**Target lattice parameter a for HfSnO3 (cubic perovskite): search over pressure**

For HfSnO3 (cubic perovskite), the pressure giving a lattice parameter a of 4.060 Å within 0.004 Å is located by calculations with PBEsol in Quantum ESPRESSO. Runs can be performed at 0, 3, 6 and 12 GPa, and at no other setting.

Starting at 0 GPa, the calculation returns 4.105 Å.
It is known that pressure usually shortens the lattice parameters. As the value was too high, the search moved to 3 GPa, and the result was 4.083 Å.
The linear estimate from the last two runs is about 6.1 GPa. The run is made at 6 GPa, the nearest available setting, and gives 4.062 Å.
This meets the target within the tolerance. In total, three runs were needed.